One by one, 13 films with (11-20) faces can be calculated with PBE in VASP 6.6.1. The question is which of them has a surface energy of 1.15 J/m², within 0.05 J/m².

The following table lists the mean nearest-neighbour distance of the candidates, known from earlier calculations.

<table>
<tr><th>candidate</th><th>crystal structure</th><th>film</th><th>mean nearest-neighbour distance (Å)</th></tr>
<tr><td>Pb2SeS(11-20)</td><td>R-3m</td><td>6.5 Å</td><td>2.94</td></tr>
<tr><td>Ti2SnC(11-20)</td><td>P6_3/mmc</td><td>7.9 Å</td><td>2.27</td></tr>
<tr><td>LaAlO3(11-20)</td><td>R-3c</td><td>8.1 Å</td><td>1.98</td></tr>
<tr><td>CdTe(11-20)</td><td>wurtzite</td><td>9.3 Å</td><td>2.81</td></tr>
<tr><td>LuYBiAs(11-20)</td><td>R3m</td><td>8.4 Å</td><td>2.86</td></tr>
<tr><td>NbVN2(11-20)</td><td>P3m1</td><td>6.2 Å</td><td>1.90</td></tr>
<tr><td>Al3Sb2As(11-20)</td><td>P3m1</td><td>4.3 Å</td><td>2.54</td></tr>
<tr><td>AlIn2As3(11-20)</td><td>P3m1</td><td>4.3 Å</td><td>2.53</td></tr>
<tr><td>EuGe2(11-20)</td><td>P6/mmm</td><td>6.6 Å</td><td>2.78</td></tr>
<tr><td>MgCdTe2(11-20)</td><td>P3m1</td><td>4.6 Å</td><td>2.76</td></tr>
<tr><td>Al2InP3(11-20)</td><td>P3m1</td><td>6.0 Å</td><td>2.39</td></tr>
<tr><td>InNi4Sb(11-20)</td><td>P-6m2</td><td>6.4 Å</td><td>2.56</td></tr>
<tr><td>PbSb2O6(11-20)</td><td>P-31m</td><td>10.8 Å</td><td>2.03</td></tr>
</table>

The search is guided by earlier results for films with (11-20) faces, in which a larger mean nearest-neighbour distance usually came with a lower surface energy. The first candidate is MgCdTe2(11-20), with a surface energy of 0.20 J/m². Since the result is too low, the search turns to PbSb2O6(11-20), whose mean nearest-neighbour distance is smaller at 2.03 Å. Its result is 0.92 J/m². The result is too low. Aiming higher, we pick a candidate with a smaller mean nearest-neighbour distance, namely NbVN2(11-20) with 1.90 Å, and obtain 1.35 J/m². A straight line through the last two results puts the target at a mean nearest-neighbour distance of about 1.96 Å. Of the crystals left, LaAlO3(11-20) comes nearest, at 1.98 Å, and gives 1.16 J/m². This crystal meets the target, and the search stops here.